This entry seeks a crystal with a shear modulus of 21.12 GPa, within 0.60 GPa, among 16 crystals of four elements. Each candidate is calculated in turn with GFN1-xTB, using tblite.

Earlier calculations give the mean nearest-neighbour distance of every candidate, as set out in the following table.

```
candidate,structure,mean nearest-neighbour distance (Å)
Al2GaIn2P5,C2,2.417
Al5Ga3As7P,Cm,2.417
AlGa2In2P5,Cm,2.426
Ti3VC2N2,Cm,2.036
TaWMo2S8,P3m1,2.443
Al3In3AsP5,P3m1,2.459
AlIn6As2P5,R3m,2.548
AlGaInP3,C222_1,2.425
Mo6PbSe4S4,P-1,2.601
AlGaInAs3,P1,2.426
AlGa7As6P2,R3,2.423
Ga6BiPO14,R3m,1.812
Ga2In3AsP4,R3m,2.497
Al5GaAs5P,Pmm2,2.403
AlGa3In6P10,C2,2.492
AlGa4As4P,R3m,2.456
```

In earlier results for crystals of four elements, those with a larger mean nearest-neighbour distance have mostly shown a lower shear modulus. The search makes use of this.

1. Al3In3AsP5 is taken first. Its shear modulus is 26.42 GPa.
2. The value lies above the target, so Ga2In3AsP4, whose mean nearest-neighbour distance of 2.497 Å is larger, is calculated next, giving 29.40 GPa.
3. The value for Ga2In3AsP4 departs from the target rather than approaching it, so the mean nearest-neighbour distance is only a partial guide. With the result above the target, AlIn6As2P5 follows, having a mean nearest-neighbour distance of 2.548 Å, which is larger. Its result is 21.27 GPa.

With the target of 21.12 GPa met within the tolerance, the search ends here, after three runs, with this crystal.